Identification of a crystal with a specified ionisation energy among films with (010) faces

From a set of 10 films with (010) faces, a crystal with an ionisation energy of 6.72 eV, allowing a deviation of 0.08 eV, is to be found. Each candidate is calculated individually in GPAW at the HSE06@PBE level. Prior to these calculations, all structures were relaxed with PBE.

Below, each candidate is listed with its band gap from earlier calculations.

\begin{tabular}{lrrr}
\hline
candidate & crystal structure & film & band gap (eV) \\
\hline
Li2PdO2(010) & Immm & 7.6 Å & 2.769 \\
Li2AlGaO4(010) & C2/m & 4.3 Å & 3.568 \\
Mg2ZnSi3N6(010) & Cm & 13.8 Å & 2.510 \\
Ca2PbO4(010) & Pbam & 14.9 Å & 2.679 \\
Al2GaIn2P5(010) & Cm & 6.0 Å & 1.327 \\
Ge2SiN4(010) & P2\_1/m & 7.6 Å & 2.110 \\
AlH3(010) & Pnnm & 11.1 Å & 3.934 \\
Ge4SnTe4S(010) & Cm & 4.2 Å & 1.335 \\
Al2Ga4Sb4AsP(010) & – & 9 Å, P at the surface & 1.252 \\
NaNO2(010) & Imm2 & 13.7 Å & 3.873 \\
\hline
\end{tabular}

In earlier results for films with (010) faces, the ionisation energy is mostly higher when the band gap is larger. The selection of candidates is based on this. For Al2GaIn2P5(010), the first candidate, the calculated ionisation energy is 5.91 eV. The last result falls short of the target. A candidate with a larger band gap is therefore calculated: Ge2SiN4(010) (2.110 eV), which yields 6.73 eV. This is within the tolerance around the target of 6.72 eV, so this crystal is the one sought. The search is ended after two runs.